So here's the problem: of 10 crystals that contain gadolinium, which one has a degree of spin polarisation near the Fermi level of 24 %, to within 1 %? We'll compute the degree of spin polarisation near the Fermi level one candidate at a time, with rSCAN in VASP 6.6.1. Before these calculations, the crystal structures had already been relaxed with PBEsol. For each candidate the mean atomic mass is already available, as listed below.

\begin{tabular}{lrr}
\hline
candidate & structure & mean atomic mass (u) \\
\hline
GdPtSn2 & P4/mmm & 147 \\
GdCoAgB2 & I-4m2 & 69 \\
GdMg2 & cubic Laves & 69 \\
GdPt5 & P6/mmm & 189 \\
GdZn & CsCl type & 111 \\
GdGa & CsCl type & 113 \\
GdCd2 & cubic Laves & 127 \\
GdGa & Cmcm & 113 \\
GdGa & R-3m & 113 \\
GdInPt4 & F-43m & 175 \\
\hline
\end{tabular}

For crystals that contain gadolinium, the mean atomic mass and the degree of spin polarisation near the Fermi level have mostly moved in opposite directions in earlier results: a higher mean atomic mass, a lower degree of spin polarisation near the Fermi level. That tells us where to look next. So we try GdPt5 first, and the degree of spin polarisation near the Fermi level is 3 %. Too low. We go to a lower mean atomic mass and take GdGa (CsCl type), whose mean atomic mass is 113 u. That gives 24 %. So this crystal is the match, and the search ends after two runs.